Screening crystals of three elements by their band gap

The task is to find, among 12 crystals of three elements, a crystal with a band gap of 2.73 eV, give or take 0.10 eV. Calculations with HSE06, carried out in VASP 6.6.1, are made for one candidate after another. The structures used here were not relaxed with the same method but had been relaxed beforehand with PBE.

For each candidate, the mean atomic mass is known in advance, as shown in the following table.

| candidate | mean atomic mass (u) |
|---|---|
| TaNbO5 (Pmn2_1) | 50.6 |
| GaAlN2 (R3m) | 31.2 |
| Si3Ge3N8 (R3) | 29.6 |
| Pb7Se5S2 (R-3m) | 136.4 |
| Be4SeS3 (P-43m) | 26.4 |
| Al3As2P (I-4m2) | 43.6 |
| KHgBr3 (R3c) | 95.9 |
| Rb2SnBr6 (Fm-3m) | 85.5 |
| LiZnN (P-43m) | 28.8 |
| Li3AgO3 (P4_2/mnm) | 25.2 |
| Al2BAs3 (P3m1) | 48.3 |
| RbAgO (I4/mmm) | 69.8 |

Among crystals of three elements, a higher mean atomic mass has mostly gone together with a smaller band gap in earlier results, and the search uses this to decide which candidate to try.

The first candidate is TaNbO5, and its band gap comes out as 3.53 eV. Being above the target, the result points toward a higher mean atomic mass, so we calculate RbAgO (69.8 u) and find 2.76 eV. Because this result meets the target of 2.73 eV within the tolerance, this crystal is the one the search was after.